Which of 10 crystals of space group P4mm has a minimum direct gap of 1.406 eV, within 0.100 eV? The minimum direct gap is computed one candidate at a time with PBE0 in VASP. All structures had been relaxed with PBEsol before these runs.

The table gives the mean atomic mass, known beforehand for all candidates.

| candidate | mean atomic mass (u) |
|---|---|
| TiSnO3 | 43 |
| ZrTiSn2O6 | 47 |
| Ba2ZrTiO6 | 51 |
| YSc4InN6 | 39 |
| YSc4AlN6 | 32 |
| HfSnPb2O6 | 81 |
| Sr2HfTiO6 | 50 |
| SrTiO3 | 37 |
| Ba2HfTiO6 | 60 |
| Ca6As2Br3Cl3 | 53 |

Among crystals of space group P4mm, those with a higher mean atomic mass have mostly had a larger minimum direct gap in earlier results. That guides which candidate to try.

I started with TiSnO3. Its minimum direct gap comes out as 3.976 eV. Above the target. A lower mean atomic mass is tried with YSc4AlN6 (32 u), which gives 1.357 eV. It matches 1.406 eV, which ends the search after two runs.